The question was at which pressure the minimum direct gap of CdTe (zinc blende) reached 2.00 eV, within 0.02 eV. I answered it with calculations using DD-r2SCANH in VASP. I used structures that had been relaxed beforehand with r2SCAN. The calculations could only be run at 0, 1, 2, 3 and 4 GPa.

I started at 3 GPa, which gave 1.92 eV.

The result fell short of the target, and I did not yet know which way to go, so I ran 4 GPa next to find out. It gave 2.00 eV.

The result was within the tolerance, which ended the search after two runs.